This record follows a search through 8 crystals that contain cobalt for a density of states at the Fermi level of 1.11 states/eV per atom, within 0.02 states/eV per atom. Each candidate is calculated in turn with PBE, using Quantum ESPRESSO 7.5.

The table below lists the volume per atom of each candidate, taken from earlier calculations.

| candidate | structure | volume per atom (Å³) |
|---|---|---|
| CoAg | CsCl type | 14.5 |
| CoAg | Cmmm | 14.7 |
| CoNi2Cu3P3 | Amm2 | 11.9 |
| CoAg | R-3m | 14.6 |
| CaCoO2 | P4/mmm | 11.7 |
| CoSi2 | fluorite | 12.8 |
| FeCo | CsCl type | 11.5 |
| TiCoCu2 | P4mm | 12.6 |

In earlier results for crystals that contain cobalt, the density of states at the Fermi level was mostly higher when the volume per atom was larger. The next candidate is chosen with this in mind. The search begins with CoAg (CsCl type), and the result is 1.06 states/eV per atom. Too low. Moving to a larger volume per atom, the search takes CoAg (Cmmm), at 14.7 Å³, which returns 1.10 states/eV per atom. This crystal is the one the search was for. It took two runs to find it.